Matching a target density within a set of crystals that contain tantalum

The task is to pick out, from 14 crystals that contain tantalum, one that has a density of 6.26 g/cm³ within 0.30 g/cm³. We calculate the density for a single candidate at a time with MACE-MPA-0, run in MACE.

For each candidate the mean atomic mass is known in advance, as the following table shows.

\begin{tabular}{lr}
\hline
candidate & mean atomic mass (u) \\
\hline
TaNb2CN2 (C2/m) & 67.80 \\
Ta3CN2 (Amm2) & 97.15 \\
Zr6HfTaSi8 (Pm) & 70.72 \\
TaMo5N6 (P3m1) & 62.06 \\
Ti2TaC3 (Immm) & 52.12 \\
Sc2TaNbO8 (Cm) & 40.98 \\
TiTaC2 (P4/mmm) & 63.21 \\
TaMo (P4/mmm) & 138.45 \\
Sr3TaNb2O9 (P-3m1) & 51.57 \\
Ta2W3 (C2/m) & 182.68 \\
HfTa (C2/m) & 179.72 \\
TaNb2Re (P2/m) & 138.24 \\
NaTaO3 (R3c) & 50.39 \\
TaAlO4 (Cmc2\_1) & 45.32 \\
\hline
\end{tabular}

Earlier work on crystals that contain tantalum shows a trend that helps here, since a higher mean atomic mass tends to come with a higher density. Following this trend, we can pick the next candidate more sensibly. For TiTaC2, the first candidate, the result is 9.83 g/cm³. This is too high, so we next try a crystal with a lower mean atomic mass: Sc2TaNbO8, whose mean atomic mass is 40.98 u. It gives 5.18 g/cm³. Estimate by straight line: mean atomic mass ≈ 46.14 u. Next TaAlO4 (45.32 u): 6.15 g/cm³. With this result we have found the crystal we were after, and no further calculations are needed. In total, the search for 6.26 g/cm³ took three runs.